## Searching crystals of 5 elements for a chosen density of states near the Fermi level

We looked among 10 crystals of 5 elements for one whose density of states near the Fermi level came to 0.351 states/eV per atom, within 0.020 states/eV per atom, calculating one candidate after another with LAK in VASP 6.6.1. The atomic positions and cells came from an earlier relaxation with PBE. The mean atomic mass was already known for every candidate, as the table below lists.

```
candidate	structure	mean atomic mass (u)
TaRuGePbO6	F-43m	65.8
SrTiRuPbO6	P4mm	54.0
BaSrMgReO6	F-43m	53.1
BaSrCrBiSe6	F-43m	96.0
SrCaTiRuO6	P4mm	37.3
BaSrTiRuO6	P4mm	47.0
CaTaFePbO6	F-43m	58.0
HfTiCo3Si3Ge	Pm	62.2
BaSrCrBiO6	F-43m	58.2
KTaFeBiO6	P4mm	58.1
```

For crystals of 5 elements, earlier results suggested that a higher mean atomic mass usually meant a higher density of states near the Fermi level, so the search followed that lead.

The search began with HfTiCo3Si3Ge, which gave 0.614 states/eV per atom. Too high, and the search moved to a lower mean atomic mass, choosing BaSrMgReO6 (53.1 u), which gave 0.361 states/eV per atom. The match was close enough to 0.351 states/eV per atom, and the search among the crystals ended with this one.